We search 10 crystals that contain aluminium for a bulk modulus of 112.4 GPa within 6.0 GPa, running PBEsol in Quantum ESPRESSO 7.5 on one candidate after another.

Earlier calculations supply the formation energy for every candidate. The table collects these values.

| candidate | structure | formation energy (eV/atom) |
|---|---|---|
| AlAgTe2 | I-42d | -0.28 |
| RbAlH4 | I-4m2 | -0.17 |
| AlGaIn2N4 | P-42m | -0.49 |
| AlIn4Sb5 | I-4m2 | -0.07 |
| Al4RhIr3 | Im-3m | -0.97 |
| ScAlGa2N4 | P-4m2 | -1.05 |
| YScAlN3 | P3m1 | -1.63 |
| AlGa3In2N6 | P31m | -0.53 |
| LiAl2Ru | Heusler | -0.47 |
| TiAlN2 | P-4m2 | -1.31 |

Among crystals that contain aluminium, those with a higher formation energy mostly have a lower bulk modulus, according to earlier results. We use this to choose the next candidate.

The first candidate is AlAgTe2, with a bulk modulus of 50.4 GPa.

The result falls short of the target. We move to a lower formation energy and take AlGa3In2N6 (-0.53 eV/atom), which yields 170.3 GPa.

A linear estimate places the target at about -0.41 eV/atom in formation energy, so we run LiAl2Ru, whose formation energy of -0.47 eV/atom is nearest. The result is 131.1 GPa.

The search ends without a match. The results so far and the search rule put the wanted crystal at a formation energy between -0.47 eV/atom and -0.28 eV/atom, but no untried candidate falls in that range. The closest result belongs to LiAl2Ru, at 131.1 GPa.